At what pressure does the maximum zone-centre phonon frequency without LO shift of GeO2 (rutile) reach 813.2 cm⁻¹, within 4.0 cm⁻¹? Calculations with PBE in the unnamed plane-wave code answer this. For this search, the available settings are 0, 5, 10 and 15 GPa. Values in between cannot be calculated.

First try: 0 GPa. This gives 786.9 cm⁻¹. At the end of the range, the first run gave a value that is too low. That leaves settings on one side only. Next is 10 GPa, which gives 842.4 cm⁻¹. Draw a straight line through the last two results. It hits the target at about 4.7 GPa. We run the nearest setting, 5 GPa, and get 815.8 cm⁻¹. It meets the tolerance. In total the search took three runs.